The aim is to find the strain along [1-100] under uniaxial stress at which the band gap of W2TeS3 (P3m1) reaches 0.356 eV, within 0.009 eV. This is determined with LDA calculations in SIESTA. All structures used here had previously been relaxed with rev-vdW-DF2. Runs are available at -1, -0.5, 0, +0.5 and +1 % and at no intermediate or further settings.

A first run at 0 % results in 0.445 eV.

The value is above the target, and the direction of change is not yet known, so a second run is done at +1 %, giving 0.361 eV. The result is within the tolerance, which ends the search. In total, two runs were needed.